# Finding a crystal with a target Debye temperature among crystals of space group Cm

We look for a crystal among 15 crystals of space group Cm with a Debye temperature of 326.99 K, to within 20.00 K. Each candidate is calculated separately, using PET-OMat-S in UPET 0.3.1. Earlier calculations give the mean nearest-neighbour distance of each candidate, listed in the table below.

| candidate | mean nearest-neighbour distance (Å) |
|---|---|
| AlGa2Cd3As3Se3 | 2.5281 |
| AlGa2B3N6 | 1.6544 |
| In4AuSb5 | 2.7986 |
| TaMo3CN | 2.1231 |
| Al3Ga2InAs5P | 2.4657 |
| AlIn5P2N4 | 2.1718 |
| Ga5InAs2P4 | 2.4212 |
| Nb3AlC2N2 | 2.1570 |
| ScAl2GaInN5 | 1.9596 |
| Al2Ga3InAs5P | 2.4668 |
| Mg4BeCdTe6 | 2.6725 |
| Hf2Ta2NbCN4 | 2.1789 |
| TaNbW2Si5 | 2.5775 |
| Nb3Co6PtW3 | 2.5027 |
| ZnCdCu2O4 | 2.0011 |

To choose the next candidate, the workflow relies on earlier results for crystals of space group Cm: in these, a larger mean nearest-neighbour distance mostly comes with a lower Debye temperature.

First up is AlGa2Cd3As3Se3, with a result of 248.64 K. That is too low, so the next candidate has a smaller mean nearest-neighbour distance: Ga5InAs2P4, with 2.4212 Å. It gives 352.36 K. A linear estimate based on the last two results points to a mean nearest-neighbour distance of about 2.4473 Å. The nearest candidate still available is Al3Ga2InAs5P, with 2.4657 Å. It gives 339.46 K. Al3Ga2InAs5P meets the target with 339.46 K, after three runs.